Which pressure brings the density of AlGaIn2S6 (P-6m2) to a set value

For AlGaIn2S6 (P-6m2), the density is to be brought to 4.20 g/cm³, within 0.01 g/cm³, by choosing the pressure. Calculations with PET-MAD-S 1.6+D3(BJ) in UPET 0.3.1 at different settings settle the question. Here the available settings are 0, 1, 2 and 3 GPa, and results exist for no others.

A first calculation at 0 GPa yields 4.17 g/cm³. As the value we have is too low, we use the fact that pressure raises the density to decide where to go next. This points to 2 GPa, for which the calculation gives 4.27 g/cm³.

Drawing a straight line through the last two results, we expect the target near 0.6 GPa. We therefore run at 1 GPa, the closest available setting, and obtain 4.22 g/cm³. The search therefore stops without success. The results for 0 GPa and 1 GPa, two neighbouring settings, enclose 4.20 g/cm³, but neither is within the tolerance. We report 1 GPa as the closest, with 4.22 g/cm³, and note that a straight line between the two results reaches the target at about 0.6 GPa.